# Searching among crystals of three elements for a wanted minimum direct gap

Target: a minimum direct gap of 0.419 eV, with a tolerance of 0.100 eV. Candidates: 12 crystals of three elements. Each is calculated in turn with PBEsol in Quantum ESPRESSO 7.5.

Earlier calculations give the following values of mean nearest-neighbour distance for the candidates:

| candidate | structure | mean nearest-neighbour distance (Å) |
|---|---|---|
| LiPF4 | P-43m | 1.8509 |
| MgMoN2 | P6_3/mmc | 2.1163 |
| Ti2SiO6 | C2 | 1.7060 |
| ScTaO4 | C2/c | 1.9436 |
| HfTiO4 | P2/c | 1.9448 |
| H4BrN | P-43m | 1.2691 |
| Al3InSb4 | R3m | 2.6774 |
| AlGa5N6 | R3 | 1.9233 |
| Si3Ge3N8 | P-6 | 1.7663 |
| TiZnO3 | R-3 | 1.8993 |
| HfGa4O8 | C2/m | 1.8964 |
| Cd3Te2Se | Imm2 | 2.6994 |

Among crystals of three elements, a larger mean nearest-neighbour distance has mostly gone with a smaller minimum direct gap in earlier results, and this guides which candidate we try.

The first candidate is Ti2SiO6, with a minimum direct gap of 3.759 eV. The value is above the target. A larger mean nearest-neighbour distance is therefore sought, and Cd3Te2Se (2.6994 Å) is calculated next, giving 0.441 eV. This crystal meets the target, and the search ends after two runs.